The task is to find, among 15 crystals that contain niobium, a crystal with a density of states near the Fermi level of 0.537 states/eV per atom, to within 0.040 states/eV per atom. Each candidate is calculated separately with revPBE in GPAW 26.7.0.

We start from values found in earlier calculations. The following table gives the volume per atom for each candidate.

| candidate | structure | volume per atom (Å³) |
|---|---|---|
| TaNbN | P3m1 | 13.78 |
| Nb3Al2Mo3 | R32 | 16.54 |
| NbAl2 | fluorite | 20.66 |
| NbMo2 | P-3m1 | 16.57 |
| TiNbC2 | P4/mmm | 10.86 |
| TiNbC | P3m1 | 13.74 |
| BaNbO3 | cubic perovskite | 14.23 |
| Ta2Nb | P-3m1 | 18.45 |
| NbVC2 | P-6m2 | 10.26 |
| TaNbC2 | P4/mmm | 11.34 |
| NbC | P6_3/mmc | 13.30 |
| NbNiSi | half-Heusler | 15.37 |
| NbP | zinc blende | 21.99 |
| NbH2 | fluorite | 7.93 |
| TiNbCo4 | F-43m | 12.70 |

Among crystals that contain niobium, a larger volume per atom has mostly gone with a higher density of states near the Fermi level in earlier results. This helps us decide which candidate to try. The first candidate is Nb3Al2Mo3, which gives 0.998 states/eV per atom. Too high. To bring the value down, we move to a smaller volume per atom. The next candidate is TiNbCo4 with 12.70 Å³, and it gives 1.472 states/eV per atom. The result for TiNbCo4 moved away from the target, against the rule of thumb. So the volume per atom is not all that matters. The search goes on. We are above the target, so the next crystal should have a smaller volume per atom. NbH2 fits, with 7.93 Å³, and gives 0.342 states/eV per atom. A straight line through the last two results puts the target at a volume per atom of about 8.75 Å³. Of the crystals left, NbVC2 comes nearest, with 10.26 Å³. It gives 0.546 states/eV per atom. This crystal meets the target of 0.537 states/eV per atom. The search took four runs.